**Finding the biaxial strain in the (0001) plane at which TiPt6Si2 (P-6) reaches a set mean nearest-neighbour distance**

Problem: at which biaxial strain in the (0001) plane does the mean nearest-neighbour distance of TiPt6Si2 (P-6) reach 2.452 Å, within 0.003 Å? Calculations with r2SCAN in VASP answer this. At settings other than -3, -2, -1 and 0 %, no runs are possible.

Starting at 0 %, the result is 2.489 Å.

So far the result is too high, and stretching a crystal usually moves its atoms apart. This points to -2 % as the next setting. It gives 2.453 Å. That result is close enough to the target of 2.452 Å, and the search stops after two runs.